**Picking one of the crystals that contain arsenic by its band gap**

The question was which of 11 crystals that contain arsenic had a band gap of 2.0 eV, within 0.1 eV. I calculated the band gap for one candidate at a time with PBE0 in the unnamed plane-wave code. I used structures that had been relaxed beforehand with r2SCAN. Here is the mean atomic mass for each candidate, which was known beforehand.

\begin{tabular}{lrr}
\hline
candidate & structure & mean atomic mass (u) \\
\hline
Ga5AsP3N & Imm2 & 53.05 \\
In3AsP2 & Imm2 & 80.22 \\
Al6AsN5 & P31m & 25.57 \\
FeAs2 & Pnnm & 68.56 \\
Al2AsN & Cm & 35.72 \\
Ga2In3As5 & Imm2 & 85.85 \\
Al6As5N & P31m & 45.88 \\
GaInBiAs & R3m & 117.11 \\
AlAs & wurtzite & 50.95 \\
In5AsP3N & Imm2 & 75.60 \\
GaInAs2 & P3m1 & 83.60 \\
\hline
\end{tabular}

I relied on a trend seen in earlier results for crystals that contain arsenic: a higher mean atomic mass mostly came with a smaller band gap.

The search began with Ga2In3As5, for which I got 1.2 eV.

The result was below the target, so the next candidate needed a lower mean atomic mass. I chose FeAs2 (68.56 u), which gave 2.0 eV.

That matched the target of 2.0 eV within the tolerance, which made this crystal the answer.